## Solution: picking one of the sheets that contain selenium with a set electron affinity

From 11 sheets that contain selenium, find one with an electron affinity of 4.236 eV, to within 0.060 eV. Candidates are calculated singly with HSE03 in VASP. The crystal structures were relaxed beforehand with another method, PBE+D3(BJ).

From earlier calculations, the candidates have the band gaps shown in the table.

| candidate | form | band gap (eV) |
|---|---|---|
| MoSe2 | 4 layers | 1.20 |
| InSe | 3 layers | 1.36 |
| WSe2 | 2 layers | 1.63 |
| GeSeS | 2 layers | 0.34 |
| HfSeS | 4 layers | 1.11 |
| GeSn3Se8 | single layer | 0.87 |
| Bi2Se3 | 3 layers | 0.68 |
| Y2Se3 | 2 layers | 2.38 |
| GaInSeS | single layer | 2.06 |
| Sb2Se3 | single layer | 1.17 |
| Sc2CdSe4 | single layer | 1.87 |

Earlier results for sheets that contain selenium show that those with a larger band gap mostly have a smaller electron affinity. This guides the choice of the next candidate.

1. Candidate one, GeSn3Se8, has an electron affinity of 5.392 eV.
2. To bring the value down, GaInSeS is taken next, since its band gap is larger (2.06 eV). The result is 4.207 eV.

That matches the target of 4.236 eV, and the search stops after two runs.